**Matching a required band gap within crystals that contain phosphorus**

The search covers 8 crystals that contain phosphorus. Target: a band gap of 0.96 eV, tolerance 0.03 eV. Each candidate is calculated separately with PBEsol+D3(BJ) in SIESTA. Before these calculations, all structures had been relaxed with HSE06.

The table below gives the mean atomic mass of every candidate, which is known beforehand.

| candidate | structure | mean atomic mass (u) |
|---|---|---|
| B4SbP3 | I-42m | 32 |
| Ba4BiPSe | I4mm | 124 |
| In4AsP3 | R3m | 78 |
| B4AsP3 | I-42m | 26 |
| Ba4BiPO | I4mm | 115 |
| Zn4SiSn3P8 | C2 | 56 |
| Ba4BiPS | I4mm | 117 |
| B8SbAsP6 | Amm2 | 29 |

Within crystals that contain phosphorus, earlier results link a higher mean atomic mass to a smaller band gap in most cases. The selection relies on this.

1. B4AsP3 is calculated first. Its band gap is 1.11 eV.
2. The last value is too high. Moving to a higher mean atomic mass, the next candidate is B4SbP3, with 32 u. It gives 0.91 eV.
3. Joining the last two results by a straight line gives a mean atomic mass of roughly 31 u for the target. The closest candidate left is B8SbAsP6, with 29 u. It gives 0.96 eV.

The target of 0.96 eV is met by this crystal, and the search stops here.